For AlGaIn2O6 (P-6m2), find the strain along [11-20] under uniaxial stress at which the band gap comes to 2.641 eV within 0.007 eV. Each run is a calculation with r2SCAN+rVV10 in the unnamed plane-wave code. The crystal structures were relaxed beforehand with another method, LDA. Results can be obtained for -3, -1.5, 0, +1.5 and +3 %, and for no other settings.

The first run, at +3 %, gives 2.588 eV. Result of the first run: too low, at an extreme setting. That leaves the settings on one side only. Next: 0 %, which gives 2.684 eV. Drawing a straight line through the last two results puts the target at about +1.3 %, so +1.5 % is run next and gives 2.638 eV. The search therefore ends here, after three runs, with a result close enough to 2.641 eV.